At which biaxial strain in the (001) plane does the maximum zone-centre phonon frequency without LO shift of SiO2 (rutile) reach 1186 cm⁻¹, within 4 cm⁻¹? We answer this with BKS calculations in LAMMPS. The choice of settings is limited to -2, -1, 0, +1 and +2 %.

We start at 0 % and obtain 1165 cm⁻¹. The result falls short of the target. A second run at +1 % is needed to see the trend, and it yields 1144 cm⁻¹. Fitting a straight line to the last two results puts the target near -1.0 %. The run at -1 %, the nearest setting, gives 1187 cm⁻¹. This meets the target of 1186 cm⁻¹ within the tolerance, and the search stops.

Below, the runs described above are listed in the order they were made.

```json
[
  {"strain (%)": 0, "max. phonon at Γ, no LO shift (cm⁻¹)": 1165},
  {"strain (%)": 1, "max. phonon at Γ, no LO shift (cm⁻¹)": 1144},
  {"strain (%)": -1, "max. phonon at Γ, no LO shift (cm⁻¹)": 1187}
]
```